# BeCd3Se2S2 (P3m1): biaxial strain in the (11-20) plane required for a target band gap

At what biaxial strain in the (11-20) plane does the band gap of BeCd3Se2S2 (P3m1) come to 2.025 eV, within 0.005 eV? This is settled by calculations with GLLB-SC in GPAW 26.7.0. All structures used here had previously been relaxed with PBEsol. Runs could be performed at -0.5, 0, +0.5 and +1 % and at no other settings.

A first calculation at 0 % gives 2.012 eV. With the value too low and only one run so far, a second run at −0.5 % is needed. It yields 2.024 eV. The search thus ends after two runs, the target of 2.025 eV being met within the tolerance.